# Finding the biaxial strain in the (010) plane that gives Nb2Pd3Se8 (Pbam) a chosen density

Our task is to find the biaxial strain in the (010) plane that brings the density of Nb2Pd3Se8 (Pbam) to 6.29 g/cm³, within 0.02 g/cm³. Each trial is a calculation with PBE, run in the unnamed code. The choice is restricted. Runs are possible at -3.6, -2.4, -1.2 and 0 %, and not at values in between.

The search begins at -1.2 %, and this run gives 6.08 g/cm³. Here the result is too low. Since stretching a crystal usually lowers its density, we can tell where to look rather than guess. The next run uses -3.6 %, and it yields 6.29 g/cm³. We are now within the tolerance, and the search is complete.